Progress report: searching crystals of space group P-4m2 that contain phosphorus for a chosen minimum direct gap

Using PBE0 in VASP 6.6.1, we calculate the minimum direct gap of 9 crystals of space group P-4m2 that contain phosphorus one at a time until we find one at 3.09 eV, within 0.05 eV. The crystal structures were relaxed beforehand with PBEsol, a different method from the one used for these values.

The mean atomic mass is already known for each candidate and is listed in the table below.

```
candidate  mean atomic mass (u)
GaInP2                    61.62
AlIn3P4                   61.92
Ga2AsP                    61.34
Ga3InP4                   55.99
Ga2SbP                    73.05
GaBP2                     35.62
GaAlP2                    39.66
In2AsP                    83.88
AlGa3P4                   45.01
```

For crystals of space group P-4m2 that contain phosphorus, previous results suggest that the mean atomic mass and the minimum direct gap tend to move in opposite directions: a higher mean atomic mass mostly means a smaller minimum direct gap. The search makes use of this.

A first run for AlIn3P4 yields 2.62 eV. Too low. We therefore moved to a lower mean atomic mass and took Ga3InP4, with 55.99 u. It yields 2.93 eV. Since the value is too low, we picked AlGa3P4, which has a lower mean atomic mass of 45.01 u. The result is 2.97 eV. The target lies higher, so we went to a crystal with a lower mean atomic mass: GaAlP2, at 39.66 u, which gives 3.06 eV. That matches the target of 3.09 eV within the tolerance, and the search ends after four runs.